Using PBE+D3(BJ) in the unnamed code, we calculate the mean nearest-neighbour distance of 10 crystals of space group Cm one by one until one reaches 2.4448 Å within 0.0090 Å.

The mean atomic mass of each candidate is already known:

| candidate | mean atomic mass (u) |
|---|---|
| In8TeSe6S | 97.0 |
| Be2IBr3 | 64.1 |
| HfSnSe2S2 | 86.5 |
| Nb3WTe3S5 | 83.8 |
| NbReSe2S2 | 83.5 |
| ZrHf3TeSe3S4 | 93.3 |
| Ga4In2SeS5 | 62.3 |
| VMo3SeS7 | 53.5 |
| Ti2W2Te3S5 | 83.9 |
| ReMo3Te3Se2S3 | 92.6 |

Earlier results for crystals of space group Cm show that those with a higher mean atomic mass mostly have a larger mean nearest-neighbour distance. This guides the choice. In8TeSe6S comes first and gives 2.6527 Å. The result is above the target, so the next candidate has a lower mean atomic mass. Be2IBr3, at 64.1 u, gives 2.2262 Å. A straight line through the last two results meets the target at a mean atomic mass of about 81.0 u, so we calculate NbReSe2S2, the nearest remaining at 83.5 u, and get 2.4441 Å. This is the crystal that was looked for, and the search ends.